Our candidates are 13 point defects in crystals that contain tin. The goal is a maximum gap near the Fermi level of 0.35 eV, within 0.03 eV. Each calculation uses PBE in the unnamed code and covers one crystal.

Earlier calculations give the distance to the site's neighbours of each candidate. Here they are.

```
candidate   crystal structure                      defect  mean distance to neighbours (Å)
Si4GeSn                  P3m1  Al-doped, cell of 24 atoms                             2.46
HfSn3O8                  C2/m                     6.25% N                             2.13
HfSn3S8                  R-3m  Bi-doped, cell of 48 atoms                             2.61
Cs2SnI3Br3               Fmm2  Se-doped, cell of 36 atoms                             2.56
Si3SnO8                  P2/m  Sb-doped, cell of 48 atoms                             2.08
SiSn3C4                  Amm2                     16.7% B                             1.85
Si7Ge8Sn                   Cm   P-doped, cell of 32 atoms                             2.36
MnSnO3                    R-3  Cr-doped, cell of 40 atoms                             2.01
SnS2                    Fd-3m  Sb-doped, cell of 24 atoms                             2.67
TiMn2SnO6                  R3  Bi-doped, cell of 40 atoms                             2.34
Zn2GeSnN4                  Pc  Ga-doped, cell of 32 atoms                             1.96
MgCdSn2O6                  R3  Bi-doped, cell of 40 atoms                             2.25
Si7SnC8                   R3m                     3.12% B                             1.96
```

Among point defects in crystals that contain tin, a larger distance to the site's neighbours mostly goes with a smaller maximum gap near the Fermi level, according to earlier results. That helps us pick the next candidate.

The first candidate is Sb-doped Si3SnO8. Its maximum gap near the Fermi level comes out as 1.88 eV.

We are above the target. So we look for a larger distance to the site's neighbours. Sb-doped SnS2, at 2.67 Å, gives 0.34 eV.

So the search ends here, after two runs. This is the crystal we wanted.